The number of layers is varied until the band gap of MoS2 (P6_3/mmc) equals 1.197 eV to within 0.050 eV. Each run is a calculation with PBE in PySCF 2.15.1. The atomic positions and cell parameters were fixed at the result of a preceding relaxation with PBE+D3(BJ). Runs can be carried out at 1, 2, 3 and 5 layers only.

Starting at 3 layers, the value obtained is 1.022 eV.

As the value is too low and its dependence on the setting is not yet known, the next run is made at 2 layers, with the result 1.221 eV.

The result matches the target within the tolerance, and the workflow stops after two runs.